## Screening films that contain silicon by work function

This entry searches 15 films that contain silicon for one whose work function is 5.00 eV to within 0.07 eV. Candidates are calculated one after another with r2SCAN, using the unnamed code. For each candidate the mean nearest-neighbour distance is already known from earlier calculations, and these values are collected in the following table.

| candidate | crystal structure | film | mean nearest-neighbour distance (Å) |
|---|---|---|---|
| LaNiSi(100) | I4_1md | 8.4 Å | 2.5229 |
| TiWSi2(010) | – | 8 Å, W at the surface | 2.6352 |
| Hf3PdSi4(100) | – | 14 Å, Pd at the surface | 2.5328 |
| Ni4PdSi2Ge(100) | – | 9 Å, Pd at the surface | 2.3008 |
| Zr2SiC(010) | Pmc2_1 | 5.0 Å | 2.3300 |
| ZrTiSi2(010) | Pmn2_1 | 20.3 Å | 2.5197 |
| Ni2Pd3PtSi3(010) | Amm2 | 10.6 Å | 2.3343 |
| Zr3RuW2Si2C(010) | – | 12 Å, C at the surface | 2.4047 |
| PtSi(001) | Pnma | 12.0 Å | 2.3995 |
| CoIrSiGe(001) | P2_1 | 4.7 Å | 2.3043 |
| Si7C(010) | Cm | 7.3 Å | 2.0885 |
| NiSi(100) | Pnma | 13.0 Å | 2.2620 |
| Zr2WSi2(100) | P4/mbm | 10.0 Å | 2.5779 |
| ZrHf2TiSi4(100) | – | 11 Å, Ti at the surface | 2.5880 |
| BaPt4Si4(100) | I4/m | 12.7 Å | 2.4717 |

Earlier results for films that contain silicon show that those with a larger mean nearest-neighbour distance mostly have a smaller work function, and this guides the choice of candidates.

1. The search opens with Zr2SiC(010), for which the result is 4.07 eV.
2. Since the result lies below the target, the next candidate should have a smaller mean nearest-neighbour distance. The crystal Si7C(010), with 2.0885 Å, gives 5.01 eV.

The result lies within the allowed deviation from the target, and this crystal ends the search.